**Adjusting the share of Mg replaced by Cd to set the effective electron mass of Mg3Zn5O8 (Pm)**

At which share of Mg replaced by Cd does the effective electron mass of Mg3Zn5O8 (Pm) reach 0.167 mₑ, within 0.008 mₑ? We answer this with r2SCAN calculations in VASP. We can run calculations at 0, 33.3, 66.7 and 100 %, and at no other settings.

At 0 %, the starting point, the result is 0.265 mₑ.

Next came 33.3 %, which gave 0.224 mₑ. It was chosen because the first run, made at the outermost setting, had produced a value that was too high, leaving only the settings on one side.

A linear estimate through the two most recent results points to about 80 %. At 66.7 %, the nearest setting available, we get 0.173 mₑ.

This meets the tolerance, and the search ends here, having taken three runs in total.

The following table brings together each of the runs described above, kept in their original order.

```
share replaced (%)  electron mass (mₑ)
0                                0.265
33.3                             0.224
66.7                             0.173
```